## Finding a suitable effective electron mass among crystals of four elements

The aim is to find, among 13 crystals of four elements, a crystal whose effective electron mass is 0.085 mₑ to within 0.010 mₑ. Candidates were calculated one after another using PBEsol in VASP. Earlier calculations provide the band gap for every candidate, as given in the following table.

```
candidate           band gap (eV)
Al2Ga3InN6 (Pm)              1.45
CsKZnSe2 (P-4m2)             0.71
Al2GaSb2As (I-4m2)           0.36
LiSnNO (Pca2_1)              1.50
NbInS2O2 (P2_1)              1.51
Sc2GaIn2N5 (Imm2)            1.06
SrZr2PbS6 (Pmm2)             0.59
SrCaAsI (Pmm2)               0.63
Mg3Hg3Se5S (P31m)            0.35
AlIn5As3P3 (P3m1)            0.30
K3BaSe2I (P4/mmm)            1.02
Zn2Pb2Te3S (Pm)              0.33
CsSr2AsI2 (P-6m2)            0.59
```

Earlier results for crystals of four elements show that those with a larger band gap mostly have a larger effective electron mass. This tendency guides the choice of the next candidate.

The value obtained for Al2Ga3InN6, the starting candidate, is 0.181 mₑ. To lower the result, a candidate with a smaller band gap is needed. Sc2GaIn2N5, at 1.06 eV, gives 0.148 mₑ. Linear estimate from the last two points: target at a band gap of about 0.32 eV. Closest remaining candidate: Zn2Pb2Te3S, at 0.33 eV. Result: 0.118 mₑ. As the result exceeds the target, the search moves to a smaller band gap. The next candidate, AlIn5As3P3 (0.30 eV), yields 0.030 mₑ. No untried candidate has a band gap in the range from 0.30 eV to 0.33 eV, which is where the results so far and the guiding rule place the wanted crystal. The search therefore stops here. The nearest value obtained was 0.118 mₑ, for Zn2Pb2Te3S.